**Selecting from crystals of space group P1 by band gap**

The task is to find, among 8 crystals of space group P1, one whose band gap equals 2.2 eV within 0.1 eV. Calculations with AM05 in VASP are done one candidate at a time. The structures used here come from an earlier relaxation with PBEsol.

We already know the mean atomic mass of all candidates. It is listed below.

<table>
<tr><th>candidate</th><th>mean atomic mass (u)</th></tr>
<tr><td>Ni4BiAs3P4</td><td>66.03</td></tr>
<tr><td>Ni4Bi3AsP4</td><td>88.38</td></tr>
<tr><td>Si8GeSn</td><td>41.60</td></tr>
<tr><td>CdAg2GeSe4</td><td>89.58</td></tr>
<tr><td>Ge6TeSe3S2</td><td>72.03</td></tr>
<tr><td>ScAlGa4In2Se12</td><td>76.41</td></tr>
<tr><td>ScAlGa4In2O12</td><td>38.62</td></tr>
<tr><td>TeH2O3</td><td>29.60</td></tr>
</table>

For crystals of space group P1, earlier results indicate that the mean atomic mass and the band gap tend to move in opposite directions. This informs which candidate to try.

We begin with Ni4Bi3AsP4. The result is 0.0 eV.

The result lies below the target. We therefore turn to a crystal with a lower mean atomic mass: Si8GeSn, at 41.60 u. Its value is 0.5 eV.

Too low. We move to a lower mean atomic mass and select TeH2O3, with 29.60 u. There the value is 3.5 eV.

A straight line through the two latest results suggests a mean atomic mass of about 34.80 u. Since ScAlGa4In2O12 lies nearest, at 38.62 u, it is calculated next. The value is 2.2 eV.

The search is complete after four runs. This is the crystal sought.